# Matching a target surface energy among films that contain strontium

We look for a surface energy of 1.07 J/m², within 0.03 J/m², among 12 films that contain strontium. Each candidate is calculated in turn with PBE in the unnamed plane-wave code.

The table below collects the mean nearest-neighbour distance for every candidate, as found in earlier calculations.

| candidate | crystal structure | film | mean nearest-neighbour distance (Å) |
|---|---|---|---|
| Sr2SnBiP2(110) | P4mm | 6.3 Å | 2.6930 |
| Sr3Hg2(100) | P4/mbm | 4.6 Å | 3.3042 |
| Sr2ZrTiO6(100) | I4/m | 8.5 Å | 2.0591 |
| BaSrO2(11-20) | R-3m | 9.6 Å | 2.5123 |
| Sr2ZrHfO6(100) | I4/m | 11.6 Å | 2.1322 |
| BaSrPt2Sb6(110) | Amm2 | 8.0 Å | 2.8126 |
| Sr2HfRuO6(100) | I4/m | 11.4 Å | 2.0870 |
| BaSrCuO3(100) | Pmmn | 3.7 Å | 2.1195 |
| Sr2HfSnO6(100) | I4/m | 8.7 Å | 2.1233 |
| Sr4PdPb(100) | Pmn2_1 | 10.7 Å | 3.1219 |
| BaSrSi4(110) | C222_1 | 13.3 Å | 2.6558 |
| SrSi2(001) | P4_132 | 9.8 Å | 2.6486 |

The choice is guided by a trend seen earlier for films that contain strontium. Those with a larger mean nearest-neighbour distance mostly show a lower surface energy. For Sr2SnBiP2(110), the first candidate, the result is 0.33 J/m². The result is too low. We move to a crystal with a smaller mean nearest-neighbour distance, Sr2HfRuO6(100) (2.0870 Å), which gives 1.13 J/m². The linear estimate from the last two results is a mean nearest-neighbour distance of about 2.1324 Å. The closest remaining candidate is Sr2ZrHfO6(100) (2.1322 Å). It gives 1.07 J/m². This crystal is the one that was looked for, so the search stops here.